We want to find the biaxial strain in the (010) plane at which Al2GaInO6 (Cm) has a volume per atom of 10.88 Å³, to within 0.02 Å³, using SevenNet-0 in SevenNet. Because runs can only be done at -3, -2, -1 and 0 %, the question has to be settled at one of these settings.

The search begins at 0 %, where the value is 11.31 Å³. Our current value is too high. Physics points the way here: stretching a crystal usually gives it more volume. Following that, we moved to −2 % and obtained 11.01 Å³.

From a straight line through the previous two points, the target should lie at roughly −2.9 %. Running at the nearest setting, −3 %, gives 10.87 Å³. This meets the tolerance, and the search is finished.